The task is to find the biaxial strain in the (001) plane at which Fe2SeO (Cmmm) has a mean nearest-neighbour distance of 2.0836 Å, within 0.0020 Å. I use PBEsol in the unnamed plane-wave code for the calculations. For this exercise, runs are possible at -1, 0, +1 and +2 % only.

My first run, at +2 %, gives 2.1214 Å.

The value so far is too high. Since stretching a crystal usually moves its atoms apart, I know which side to search on, and I try 0 % next. It gives 2.0960 Å.

Drawing a straight line through the last two results, I expect the target near -1.0 %. I run the closest available setting, -1 %, and get 2.0834 Å.

Close enough: the search finishes here, after three runs in total.